Among 10 crystals of the NiAs type, the target is a density of 6.194 g/cm³ to within 0.200 g/cm³. Calculations use PBE+rVV10L in VASP 6.6.1 and treat one candidate at a time.

The mean atomic mass of each candidate is known in advance:

| candidate | mean atomic mass (u) |
|---|---|
| BiSe | 144 |
| InSe | 97 |
| ZrN | 53 |
| SbSe | 100 |
| PdSb | 114 |
| BN | 12 |
| AuSn | 158 |
| TaN | 97 |
| AgAu | 152 |
| MoN | 55 |

Earlier results for crystals of the NiAs type show that those with a higher mean atomic mass mostly have a higher density. This guides the choice of candidates.

We start with SbSe: 6.543 g/cm³.

Too high. Next is InSe, whose mean atomic mass is lower at 97 u. Result: 6.273 g/cm³.

This crystal meets the target of 6.194 g/cm³, and the search stops here.